The pressure is varied until the mean nearest-neighbour distance of MgAu (CsCl type) equals 2.757 Å to within 0.005 Å. Each run is a calculation with PBE in GPAW. Calculations are available only at the following settings: 0, 4, 8 and 12 GPa.

At 0 GPa, the starting point, the calculation returns 2.863 Å. With the value too high, the relation that pressure usually brings the atoms closer together determines the side on which to continue. The run at 8 GPa returns 2.788 Å. A linear estimate based on the last two results places the target near 11.3 GPa. The run is made at the closest available setting, 12 GPa, and yields 2.759 Å. The deviation from 2.757 Å is within the tolerance. The search is therefore complete after three runs.